The search covers 14 crystals of space group I4/mcm. Band gap is calculated successively with MS2 in VASP 6.6.1 until a value within 0.200 eV of 2.444 eV is found. All structures had been relaxed beforehand using PBE.

The candidates and their known mean atomic mass:

| candidate | mean atomic mass (u) |
|---|---|
| Sr5Si3 | 65.3 |
| MgGeO3 | 29.0 |
| SrSnO3 | 50.9 |
| Ta2Ir | 184.7 |
| NaAuF4 | 49.3 |
| Ta2Ni | 140.2 |
| Ta2Co | 140.3 |
| ScAlO3 | 24.0 |
| KAuF4 | 52.0 |
| Ta2Ag | 156.6 |
| LaAlO3 | 42.8 |
| Ba5Si3 | 96.4 |
| SrZrO3 | 45.4 |
| LuAlO3 | 50.0 |

The choice of the next candidate follows a trend seen in earlier results for crystals of space group I4/mcm: a higher mean atomic mass mostly comes with a smaller band gap. Candidate 1: LaAlO3, result 3.730 eV. The result exceeds the target. The next choice, Ba5Si3, has a higher mean atomic mass of 96.4 u and gives 0.000 eV. Fitting a straight line to the last two points gives a mean atomic mass of about 61.3 u. Sr5Si3, at 65.3 u, is the nearest match left. It yields 0.000 eV. This is too low, so a crystal with a lower mean atomic mass is next: NaAuF4, with 49.3 u. It gives 2.504 eV. This crystal is the one that was looked for.